Finding the pressure at which NaAlBrN (R3m) reaches a target mean nearest-neighbour distance

The question: at which pressure does the mean nearest-neighbour distance of NaAlBrN (R3m) reach 2.0967 Å, within 0.0020 Å? We answer it with PBEsol calculations in SIESTA 5.4.2. The setting is limited to a fixed set. It can take 0, 1, 2 and 3 GPa, and nothing in between.

The search begins at 0 GPa, where the value is 2.1203 Å. So far the value is too high. Physics helps here: pressure usually brings the atoms closer together. The next run therefore uses 2 GPa and gives 2.0953 Å. This is within the tolerance. The search ends after two runs.